For 10 films with (100) faces, the net spin moment per atom is calculated successively with PBEsol in SIESTA until one is found with a value of 0.805 μB, within 0.080 μB. Structural relaxation preceded these calculations and was performed with PBE.

The densities of states near the Fermi level of the candidates are known from previous calculations and are given below.

```
candidate       crystal structure                    film  DOS within 0.2 eV of the Fermi level (states/eV per atom)
BaCoNiAs2(100)              I-4m2                   6.1 Å                                                        0.6
MnFeNi2(100)                I-4m2                   5.3 Å                                                        1.1
YTiO3(100)                   Pnma                  11.4 Å                                                        0.3
TiTa3NbC5(100)                  –  9 Å, Ti at the surface                                                        0.4
MnFe6(100)                   C2/m                  13.3 Å                                                        1.1
VO2(100)                 P4_2/mnm                   6.9 Å                                                        0.4
FePt2Mo(100)                    –  9 Å, Fe at the surface                                                        1.0
Fe3Ni2(100)                  C2/m                  17.4 Å                                                        1.0
Fe2Ni3(100)                  C2/m                   7.2 Å                                                        1.1
Ni3Pt(100)                   C2/m                   8.5 Å                                                        1.7
```

Earlier results for films with (100) faces show that those with a higher density of states near the Fermi level mostly have a larger net spin moment per atom, and this tendency guides the choice of candidates. For Fe2Ni3(100), the first candidate, the net spin moment per atom is found to be 1.512 μB. The value lies above the target. The next candidate is therefore BaCoNiAs2(100), with a lower density of states near the Fermi level of 0.6 states/eV per atom, and its calculation yields 0.000 μB. Since the value falls short of the target, the search turns to a crystal with a higher density of states near the Fermi level, namely FePt2Mo(100) (1.0 states/eV per atom). The result is 0.759 μB. Accordingly, this is the crystal sought, and no further candidates need to be examined.